Calculations with PW91 in SIESTA were run one candidate at a time to find which of 14 crystals that contain aluminium had a band gap of 3.711 eV, within 0.200 eV. The geometries came from an earlier relaxation with PBE.

The table below gives the mean atomic mass of every candidate, which was known beforehand.

| candidate | structure | mean atomic mass (u) |
|---|---|---|
| Zn3AlPt3Pb | Amm2 | 126.9 |
| Al2SbAs | R3m | 62.7 |
| MnAl | CsCl type | 41.0 |
| LiAlO2 | P4_12_12 | 16.5 |
| AlGa4As5 | Cm | 68.0 |
| LaLu2AlO6 | Amm2 | 61.2 |
| LaLuAl2O6 | I-42m | 46.4 |
| Zn3AlPt3Si | Amm2 | 104.6 |
| AlGaAsN | P3m1 | 46.4 |
| ScAlN2 | Pmmn | 25.0 |
| Li3Al2GaO6 | P31m | 20.0 |
| La2AlCo2As | P4mm | 82.9 |
| Al3GaInN5 | R3m | 33.6 |
| ZrAl2PbO6 | R32 | 44.8 |

Earlier results for crystals that contain aluminium showed that those with a higher mean atomic mass mostly had a smaller band gap, and this guided the choice of candidates. The search began with LaLu2AlO6. Its band gap was calculated as 3.447 eV. Because the last result was too low, LaLuAl2O6, with a lower mean atomic mass of 46.4 u, was calculated next and gave 3.845 eV. With this result close enough to 3.711 eV, the search among the crystals was complete.